Finding a crystal with a target change in volume per atom among point defects in crystals that contain antimony

The task is to find which of 12 point defects in crystals that contain antimony has a change in volume per atom of -3.4 %, within 0.2 %. The change in volume per atom is calculated for one candidate at a time with PET-OMat-S in UPET. For each candidate, the distance to the site's neighbours is already available from earlier calculations. The values are as follows.

| candidate | crystal structure | defect | mean distance to neighbours (Å) |
|---|---|---|---|
| Ga4CdSb4Se | R3m | Sn-doped, cell of 30 atoms | 2.6505 |
| AlGaInSb3 | Imm2 | 16.7% Ge | 2.5942 |
| Al3GaSb2P2 | P-4m2 | Sn-doped, cell of 32 atoms | 2.6203 |
| Al2Ga2SbAs3 | P-4m2 | Ge-doped, cell of 32 atoms | 2.4737 |
| Ti3Sb | Pm-3n | 12.5% P | 2.7681 |
| Al3Sb2As | P3m1 | Hg-doped, cell of 24 atoms | 2.7496 |
| Al3In3SbAs3P2 | P31m | Zn-doped, cell of 36 atoms | 2.5258 |
| SrCu2Sb2 | Cmme | Ag-doped, cell of 30 atoms | 2.8412 |
| In2SbP | R3m | 14.3% C | 2.2731 |
| Al2GaInSb4 | Cm | 12.5% Te | 2.8667 |
| Ga2InSb2P | P3m1 | Te-doped, cell of 24 atoms | 2.8361 |
| CoSbS | P2_13 | N-doped, cell of 24 atoms | 2.2162 |

For point defects in crystals that contain antimony, earlier results suggest that the change in volume per atom is mostly larger when the distance to the site's neighbours is larger. The choice of candidates follows this trend.

The search begins with Ge-doped Al2Ga2SbAs3, whose change in volume per atom is -1.5 %. The target lies below this result, so the search continues with In2SbP with 14.3% C, which has a smaller distance to the site's neighbours of 2.2731 Å. It yields -3.4 %. This crystal therefore meets the target of -3.4 %, and the search is complete after two runs.